## Selecting from crystals that contain boron by band gap

Which of 13 crystals that contain boron has a band gap of 3.7 eV, within 0.1 eV? The band gap is calculated with PBEsol+D3 in SIESTA 5.4.2, one candidate at a time. The table lists the known mean atomic mass of every candidate.

| candidate | structure | mean atomic mass (u) |
|---|---|---|
| LaB2BrO4 | P-1 | 38.05 |
| AlBP2 | P-4m2 | 24.93 |
| GaBN2 | P-4m2 | 27.14 |
| GaAg2BTeSe3 | P1 | 82.60 |
| MgB2Cl8 | P-3m1 | 29.96 |
| GaB3N4 | P-43m | 19.77 |
| Al3BAs4 | P-43m | 48.93 |
| SiBPN4 | R3 | 17.99 |
| GaAg2BTe2Se2 | C2 | 88.68 |
| Al3BP4 | P-43m | 26.96 |
| In6BAs7 | R3m | 87.44 |
| Ga3BAs4 | P-43m | 64.96 |
| Al3BN4 | P-43m | 18.47 |

The choice is guided by earlier results for crystals that contain boron: where the mean atomic mass is higher, values of band gap are mostly lower.

1. The first result, for GaBN2, is 3.0 eV.
2. That is too low, so a crystal with a lower mean atomic mass comes next: SiBPN4, with 17.99 u. It gives 4.0 eV.
3. Linear estimate from the last two results: a mean atomic mass of about 20.73 u. Next is GaB3N4, nearest at 19.77 u, giving 3.7 eV.

GaB3N4 gives 3.7 eV, which meets the target.